The aim was to find the biaxial strain in the (0001) plane at which the in-plane stress of AlIn3P4 (R3m) reached -2.9 GPa, within 0.3 GPa. This was answered with PBEsol calculations in ABINIT. Runs were possible only at the following settings: -2, -1, +1 and +2 %.

The search began at +2 %, which gave 2.8 GPa. So far the value had been too high. It is known that more stretching needs more tensile stress. On that basis -1 % was chosen next, and it gave -1.5 GPa. From the last two runs, a linear estimate pointed to about -2.0 %. At -2 %, the nearest setting available, the result was -3.1 GPa. With this the target was reached within the tolerance. The search took three runs in total.

All runs described above are listed below in the order in which they were made.

```
strain (%),in-plane stress (GPa)
2,2.8
-1,-1.5
-2,-3.1
```